## The pressure needed for a given lattice parameter a of Ta2Al (P4_2/mnm)

The question here is at which pressure the lattice parameter a of Ta2Al (P4_2/mnm) reaches 9.715 Å, within 0.009 Å. Calculations with PET-OMAD-S in UPET answer it. Keep in mind that we can only run the calculations at 0, 2.5, 5, 7.5 and 10 GPa, so the answer has to be one of those settings.

Starting at 0 GPa, the value is 9.853 Å. The current result is too high, and pressure usually shortens the lattice parameters. Putting those two together, the next setting to try was 2.5 GPa. It gave 9.805 Å. Drawing a straight line through the last two results puts the target at roughly 7.2 GPa. The closest setting I could use is 7.5 GPa, and it gives 9.717 Å. That is within the tolerance, so the search stops here.